The aim is to find, among 10 crystals of space group P2/m, one whose degree of spin polarisation near the Fermi level equals 74.0 % within 2.0 %. Candidates are calculated one at a time with r2SCAN+rVV10, using VASP. Prior to these calculations, the structures were relaxed with PBE+D3(BJ).

The table below gives the known mean atomic mass for every candidate.

```
candidate,mean atomic mass (u)
HfVS4,59.61
VBiTe4,128.39
VSnTe4,113.34
VSnSe4,80.92
VBiSe4,95.97
VSnS4,49.65
TiPtTe4,125.56
VGaSe2S2,57.12
HfVSe4,90.89
VPtTe2Se2,109.86
```

Earlier results for crystals of space group P2/m show that those with a higher mean atomic mass mostly have a lower degree of spin polarisation near the Fermi level. This guides the choice of candidates.

As the first candidate, VSnSe4 has a degree of spin polarisation near the Fermi level of 56.9 %.

Being below the target, the result calls for a lower mean atomic mass. The next candidate, VGaSe2S2 at 57.12 u, gives 34.5 %.

Against the rule of thumb, VGaSe2S2 leads away from the target, indicating that the mean atomic mass alone does not decide the result. We continue the search. Since the result falls short of the target, the next candidate has a lower mean atomic mass. This is VSnS4 (49.65 u), which gives 74.0 %.

With a result matching 74.0 %, this crystal is the one sought, identified after three runs.